## Ni4CuAgSn2 (R-3m): finding the biaxial strain in the (0001) plane that gives a target density

At which biaxial strain in the (0001) plane does the density of Ni4CuAgSn2 (R-3m) come to 9.618 g/cm³, within 0.020 g/cm³? This is determined here by calculations with PET-OMat-S, carried out in UPET. Only the settings -1.6, -0.8, 0, +0.8 and +1.6 % were available for the runs.

The search begins at +1.6 %, with a result of 9.331 g/cm³.
At this point the result is too low. It is known that stretching a crystal usually lowers its density. This points the search toward 0 %, where the value is 9.526 g/cm³.
A linear estimate from the last two results places the target near -0.75 %, so the next run is at -0.8 %, the closest available setting. It yields 9.617 g/cm³.
This is within the tolerance of the target, so the search ends here.